At what pressure does the lattice parameter a of SrBi2O6 (P-31m) come to 5.5047 Å, within 0.0040 Å? To find out, calculations were run with PBEsol in the unnamed plane-wave code. Calculations are available only at the settings 0, 3, 6, 9 and 12 GPa.

At 12 GPa, the first calculation yields 5.4898 Å. The value so far is too low. Since pressure usually shortens the lattice parameters, the next run used 6 GPa, which gave 5.5208 Å. A straight line through the last two runs reaches the target at about 9.1 GPa. The nearest available setting is 9 GPa, which gives 5.5037 Å. That result is within the tolerance, and the search is complete after three runs.